Among 12 crystals of space group P3m1, one with an elastic constant C11 of 57 GPa, within 10 GPa, was sought by calculating candidates in sequence with VASP 6.6.1 and PBEsol. I list below the mean nearest-neighbour distance of the candidates, as known from earlier calculations.

```
candidate  mean nearest-neighbour distance (Å)
MgCdTeSe                                2.6412
Zn2HgTe3                                2.6580
Al3CoNiRu                               2.4740
Zn2BeSeS2                               2.2591
MgCd2Te3                                2.7996
CaZn3O4                                 1.9930
ZrNbCN                                  2.2378
Ga3As2P                                 2.4014
Si2PbC3                                 1.9258
MgCd2Se3                                2.6034
Mg3CdTeS3                               2.5000
MgCd2S3                                 2.4841
```

In earlier results for crystals of space group P3m1, those with a larger mean nearest-neighbour distance mostly had a lower elastic constant C11. I relied on this when choosing the next candidate.

I began with Al3CoNiRu, which gave 345 GPa. With the result too high, a larger mean nearest-neighbour distance was called for, and MgCd2Te3 (2.7996 Å) came next, giving 62 GPa. This crystal is the one that was sought, and the search ended after two runs.